## Screening crystals that contain tungsten for a target density of states near the Fermi level

Using GPAW with WC, candidates from 11 crystals that contain tungsten are calculated one by one until one has a density of states near the Fermi level of 0.230 states/eV per atom within 0.020 states/eV per atom.

Each candidate's mean nearest-neighbour distance, known from earlier calculations, is shown in the table.

| candidate | mean nearest-neighbour distance (Å) |
|---|---|
| NbW (R-3m) | 2.749 |
| WO2 (P4_2/mnm) | 1.966 |
| TaW2Mo (Pmmm) | 2.748 |
| WMoGe4 (P4/mmm) | 2.678 |
| HfWC (P3m1) | 2.176 |
| Ti2AlW (P4/mmm) | 2.721 |
| WS3 (ReO3 type) | 2.323 |
| Al5W (R32) | 2.717 |
| Ti2InW (P4/mmm) | 2.760 |
| AlWC2 (P3m1) | 1.971 |
| GaPt2W (Heusler) | 2.717 |

For crystals that contain tungsten, a larger mean nearest-neighbour distance has mostly gone with a higher density of states near the Fermi level in earlier results. The choice is guided by that.

For AlWC2, the first candidate, the density of states near the Fermi level is 0.430 states/eV per atom. Above target, so the search moves to a smaller mean nearest-neighbour distance: WO2 at 1.966 Å gives 0.244 states/eV per atom. That matches the target of 0.230 states/eV per atom, so this is the crystal the search was looking for. Total: two runs.